We search 11 crystals that contain tellurium for one with a density of 5.12 g/cm³ to within 0.10 g/cm³, computing each candidate in turn with PBE in VASP 6.6.1. The following table gives the known mean atomic mass of every candidate.

```
candidate           mean atomic mass (u)
BiTe (P6mm)                        168.3
Cd3Te2Se (P3m1)                    111.9
WTe (Immm)                         155.7
SiBi2Te5 (I4mm)                    135.5
LaTe4 (F-43m)                      129.9
BiTe (P-3m1)                       168.3
Ge2Sb2Te (P4/mbm)                  103.3
Pb5Te2Se3 (I4/mmm)                 152.8
P2Te (P1)                           63.2
ZrNbTe3 (P2_1/m)                   113.4
Zn2BeTe3 (P6/mmm)                   87.1
```

The choice of the next candidate follows a trend seen in earlier results for crystals that contain tellurium: a higher mean atomic mass mostly accompanies a higher density.

1. First, BiTe (P6mm) is calculated, yielding 8.60 g/cm³.
2. To lower the result, the search moves to a lower mean atomic mass with ZrNbTe3 (113.4 u), which gives 7.15 g/cm³.
3. Too high: the next candidate needs a lower mean atomic mass. Zn2BeTe3, at 87.1 u, yields 5.10 g/cm³.

The search concludes with this crystal, which matches the target.